# Dependence of the minimum optical phonon frequency of Li2HCl (R-3m) on biaxial strain in the (0001) plane

Using PBEsol in VASP, we search for the biaxial strain in the (0001) plane at which Li2HCl (R-3m) has a minimum optical phonon frequency of 215.2 cm⁻¹, to within 1.0 cm⁻¹. Calculations are available only at 0, +1, +2 and +3 %.

The first run, at 0 %, gives 222.5 cm⁻¹. Because the first run, at the end of the range, produced a value above the target, the search continued on the only side left. The run at +1 % gave 215.4 cm⁻¹. This result lies within the tolerance, which ends the search after two runs.